Among 11 crystals of four elements, we look for an effective hole mass of 0.66 mₑ, to within 0.06 mₑ, running PW91 in SIESTA 5.4.2 for one candidate after another. Prior to these calculations, r2SCAN was used to relax the structures. Each candidate's band gap, known from earlier calculations, is shown in the table.

| candidate | structure | band gap (eV) |
|---|---|---|
| ZrHf3Sn4S16 | P2/m | 0.31 |
| Tl2CdSe2O6 | R-3m | 3.02 |
| Mg5HgSe2S4 | Cm | 1.80 |
| Ba2HfTiO6 | P4/mmm | 1.82 |
| Na2CdSe2O6 | R-3m | 3.66 |
| LaHfNO2 | Imma | 2.22 |
| KScZr2O6 | Amm2 | 3.33 |
| YScInN3 | I4mm | 0.63 |
| KScSn2O6 | Amm2 | 1.11 |
| AlGa3In2N6 | P31m | 1.35 |
| KScHf2O6 | Amm2 | 3.39 |

Among crystals of four elements, earlier results show that a larger band gap mostly goes with a larger effective hole mass, and the choice follows this.

A first calculation, for Na2CdSe2O6, returns 4.23 mₑ.

Since the result exceeds the target, ZrHf3Sn4S16 follows, with a smaller band gap of 0.31 eV, and yields 0.69 mₑ.

With a result matching 0.66 mₑ, this crystal is the one looked for. It took two runs.